Calculations with LAK in VASP 6.6.1 are used to find the biaxial strain in the (001) plane that brings the band gap of SnS (Pnma) to 1.454 eV, within 0.010 eV. All structures used here had first been relaxed with r2SCAN. Calculations can be done at -1.6, -0.8, 0, +0.8 and +1.6 % and at no other setting.

The first value, obtained at +1.6 %, is 1.480 eV. A value that is too high at the outermost setting leaves a single direction open. The search therefore continues with 0 % and obtains 1.357 eV. With the target between the values at 0 % and +1.6 %, the setting +0.8 % is chosen next. It gives 1.419 eV. The search ends without a setting within the tolerance. Between +0.8 % and +1.6 %, which are adjacent, the result crosses 1.454 eV, and +1.6 % comes closest with 1.480 eV. Interpolating linearly between them gives roughly +1.26 %.

The runs discussed so far appear in the table below, in chronological order.

| strain (%) | band gap (eV) |
|---|---|
| 1.6 | 1.480 |
| 0 | 1.357 |
| 0.8 | 1.419 |